### Which of the crystals of two elements has the wanted band gap?

Using PBEsol+U in VASP, we calculate the band gap of 12 crystals of two elements one at a time until one comes to 1.46 eV, within 0.08 eV.

For each candidate, the mean nearest-neighbour distance is available from previous calculations and is listed below.

```json
[
  {"candidate": "TiO2", "structure": "P4_2nm", "mean nearest-neighbour distance (Å)": 1.9665},
  {"candidate": "CdTe", "structure": "zinc blende", "mean nearest-neighbour distance (Å)": 2.8130},
  {"candidate": "TiAl", "structure": "CsCl type", "mean nearest-neighbour distance (Å)": 2.7334},
  {"candidate": "CuI", "structure": "zinc blende", "mean nearest-neighbour distance (Å)": 2.5829},
  {"candidate": "CuCl", "structure": "wurtzite", "mean nearest-neighbour distance (Å)": 2.2916},
  {"candidate": "SrLa", "structure": "Cmmm", "mean nearest-neighbour distance (Å)": 3.7164},
  {"candidate": "GdAg", "structure": "CsCl type", "mean nearest-neighbour distance (Å)": 3.1269},
  {"candidate": "ZnO", "structure": "wurtzite", "mean nearest-neighbour distance (Å)": 1.9341},
  {"candidate": "FeO", "structure": "R-3m", "mean nearest-neighbour distance (Å)": 2.1235},
  {"candidate": "MnSe", "structure": "rock salt", "mean nearest-neighbour distance (Å)": 2.7152},
  {"candidate": "MgCd", "structure": "CsCl type", "mean nearest-neighbour distance (Å)": 2.9905},
  {"candidate": "NiO", "structure": "rock salt", "mean nearest-neighbour distance (Å)": 2.0600}
]
```

Previous results for crystals of two elements point to a simple trend, in which those with a larger mean nearest-neighbour distance mostly have a smaller band gap. The choice of candidates follows this trend.

1. Our first choice is SrLa. Its band gap is 0.00 eV.
2. That is too low, so next comes a crystal with a smaller mean nearest-neighbour distance: MgCd, whose mean nearest-neighbour distance is 2.9905 Å. It gives 0.00 eV.
3. The result is below the target, so we pick a crystal with a smaller mean nearest-neighbour distance. FeO, at 2.1235 Å, gives 0.00 eV.
4. The value is too low. ZnO has a smaller mean nearest-neighbour distance, namely 1.9341 Å, so it comes next, giving 1.47 eV.

The value agrees with the target within the tolerance, and the search is complete after four runs.